### Tuning the density of V (bcc) by pressure

Calculations with PET-MAD-S 1.6 in UPET were used to locate the pressure at which the density of V (bcc) came to 6.351 g/cm³, within 0.020 g/cm³. Only the settings 0, 1.5, 3 and 6 GPa were available for the calculations.

The search began at 0 GPa, which gave 6.279 g/cm³.
The next step followed from the fact that pressure raises the density. Given that the value so far was too low, 1.5 GPa was evaluated and produced 6.357 g/cm³.
With this value within the tolerance, the search ended.
From interpolation between the runs, the exact target of 6.351 g/cm³ was estimated at about 1.38 GPa.